### The volume per atom of crystals of space group Fm-3m and the search for a target value

A volume per atom of 11.912 Å³, within 0.500 Å³, is the target. The 11 candidates are crystals of space group Fm-3m, and each is calculated individually with SevenNet-l3i5 in SevenNet 0.13.0.

The mean atomic mass of each candidate is already known and listed below.

| candidate | mean atomic mass (u) |
|---|---|
| Ca2ScReO6 | 40.73 |
| Ba2YNbO6 | 55.25 |
| Ca2NbAlO6 | 29.60 |
| TiSnPb2O6 | 67.70 |
| ScTaPb2S6 | 83.27 |
| Na2TaNbO6 | 41.58 |
| MnFeCo6 | 58.05 |
| Ba2NiWO6 | 61.32 |
| Cs2TlBiCl6 | 89.19 |
| InRePb2O6 | 81.14 |
| GeAsO3 | 39.11 |

For crystals of space group Fm-3m, earlier results link mean atomic mass and volume per atom. Those with a higher mean atomic mass mostly have a larger volume per atom. This relation guides the choice.

The first calculation is for Na2TaNbO6. It yields a volume per atom of 12.762 Å³. The result is above the target. The next candidate, GeAsO3, has a lower mean atomic mass of 39.11 u and gives 11.762 Å³. With this result, the target of 11.912 Å³ is met within the tolerance. The crystal sought has thus been found.